To find the biaxial strain in the (001) plane at which BAs (zinc blende) has a volume per atom of 13.487 Å³ (within 0.050 Å³), I ran a series of PBE+D3 calculations in VASP. Please keep in mind that only -2.4, -1.2, 0, +1.2 and +2.4 % can be computed. Intermediate settings are not accessible.

At 0 %, the calculation gives 13.734 Å³. Because stretching a crystal usually gives it more volume, and the current value is too high, the appropriate next step is -2.4 %. The run there gives 13.239 Å³.

A straight line through the last two runs reaches the target at about -1.2 %. The nearest available setting is -1.2 %, which gave 13.487 Å³. This lies within the tolerance, so the search ends here.

All of the runs discussed so far are collected in the following table, in the sequence in which they were performed.

```
strain (%),volume per atom (Å³)
0,13.734
-2.4,13.239
-1.2,13.487
```